Goal: a density of 4.141 g/cm³ for Mg3ZnTe4 (P-43m), within 0.010 g/cm³, by choosing the biaxial strain in the (111) plane. Method: PBEsol, run in the unnamed plane-wave code. Runs are available only at 0, +1.5, +3 and +4.5 %.

The first run, at 0 %, gives 4.213 g/cm³.

At this point the value is too high. A known fact helps here: stretching a crystal usually lowers its density. It points the search toward +1.5 %. The value for +1.5 % is 4.141 g/cm³. The result is close enough to 4.141 g/cm³. The search is complete after two runs.